The lattice parameter a of MnBr2 (C2/m) depends on the pressure. The setting at which it reaches 6.54 Å, within 0.01 Å, is located here by calculations with rev-vdW-DF2 in VASP 6.6.1. Calculations can be performed only at the following settings: 0, 0.5, 1 and 1.5 GPa.

The initial run is made at 0 GPa. It gives 6.63 Å.

The value obtained so far is too high. Since pressure usually shortens the lattice parameters, the next run is made at 1 GPa, which gives 6.57 Å.

According to a straight line through the last two points, the target lies at about 1.50 GPa. Of the available settings, 1.5 GPa is nearest. It yields 6.54 Å.

This result agrees with the target of 6.54 Å within the tolerance, and the search ends after three runs.